Screening of sheets that contain selenium for electron affinity

Which of 15 sheets that contain selenium has an electron affinity of 4.433 eV, to within 0.050 eV? To answer this, the electron affinity is calculated for individual candidates in turn, using PBEsol in Quantum ESPRESSO.

For each candidate, the band gap is already known from previous calculations and is listed below.

\begin{tabular}{lr}
\hline
candidate & band gap (eV) \\
\hline
Sc2ZnSe4 & 0.992 \\
PtSnTeSeS2 & 0.308 \\
Al4Te2SeS & 1.683 \\
PdPtSe2S2 & 1.230 \\
HfPtSe2S2 & 0.501 \\
Y2Te2Se & 0.761 \\
Pt2SnTe2Se2S2 & 1.270 \\
Zr2Hf4Se7S5 & 0.630 \\
Hf4TeSe3S4 & 0.347 \\
InSb2Se4Br & 1.181 \\
P2Te2Se & 0.574 \\
Sc2Te2Se & 0.528 \\
PdSeO3 & 1.183 \\
Hf3Se2S4 & 0.796 \\
HgSbSeS2 & 1.011 \\
\hline
\end{tabular}

Within sheets that contain selenium, earlier results show a smaller electron affinity for most of those with a larger band gap. This serves as a guide in choosing among the candidates. The first candidate is Hf3Se2S4, whose electron affinity comes out as 5.082 eV. Since the result exceeds the target, the next candidate should have a larger band gap. This is Pt2SnTe2Se2S2 (1.270 eV), which gives 4.286 eV. From a straight line through the previous two results, the target should lie at a band gap of about 1.182 eV. The nearest remaining crystal, InSb2Se4Br at 1.181 eV, gives 4.437 eV. This is the crystal in question, and no further candidates are examined.